Which pressure brings the volume per atom of ZrNbRu2Si2 (Pm) to 14.905 Å³, within 0.030 Å³, was established by successive r2SCAN calculations with VASP 6.6.1. Only the settings 0, 2, 4, 6 and 8 GPa can be examined, as the runs are restricted to these values.

Starting at 0 GPa, the calculation gives 15.285 Å³. Because pressure lowers the volume per atom, a result that is too high points to the side of the range where 2 GPa lies, and the run at that setting gave 15.151 Å³. The straight line connecting the two latest results crosses the target at about 5.7 GPa, and the nearest available choice, 6 GPa, gives 14.900 Å³. This is close enough to the target of 14.905 Å³, and the search ended after three runs.